### Worked exercise: finding the pressure that gives LiBr (rock salt) a chosen shear modulus

The shear modulus of LiBr (rock salt) depends on the pressure. We look for the pressure at which it equals 46 GPa, within 1 GPa. All runs use PBEsol in VASP 6.6.1. Only the settings 0, 5, 10 and 15 GPa are available for the calculations.

Start with a run at 0 GPa. This gives 19 GPa. A first result below the target at the outermost setting leaves only one direction open. The search therefore turns to 5 GPa and finds 29 GPa. From the last two points, a straight line predicts the target at roughly 13.5 GPa. We choose 15 GPa, which is closest. The result is 46 GPa. That is close enough to 46 GPa. No further run is needed.